Among 13 crystals of space group P-43m that contain oxygen, we look for one whose band gap is 3.8 eV, to within 0.2 eV. Each candidate is calculated separately with r2SCAN, using VASP. For reference, we list the volume per atom of each candidate. These values come from earlier calculations.

```
candidate  volume per atom (Å³)
Zr3TiO8                  10.930
CrReO4                   14.019
Zr3SiO8                  10.611
Zr3HfO8                  11.105
Hf3TiO8                  10.601
ZrHf3O8                  10.855
La3ZnO4                  22.503
Li4SO                    17.070
MgZn3O4                  11.842
Mg3ZnO4                  11.816
Hf3SiO8                  10.289
Hf3SnO8                  10.912
Ag4SO                    21.489
```

Earlier results for crystals of space group P-43m that contain oxygen show that those with a larger volume per atom mostly have a smaller band gap. We use this to guide the choice of candidates. The first candidate is Hf3SnO8, and its band gap comes out as 4.7 eV. The result is above the target. We therefore choose a candidate with a larger volume per atom, namely CrReO4 at 14.019 Å³, and obtain 0.2 eV. The last two results give a linear estimate. The target should lie at a volume per atom of about 11.533 Å³. Among those left, Mg3ZnO4 is closest at 11.816 Å³. It yields 3.4 eV. The result is below the target. We therefore choose a candidate with a smaller volume per atom, namely Zr3TiO8 at 10.930 Å³, and obtain 3.9 eV. That matches the target of 3.8 eV, so this is the crystal we wanted, and the search is complete after four runs.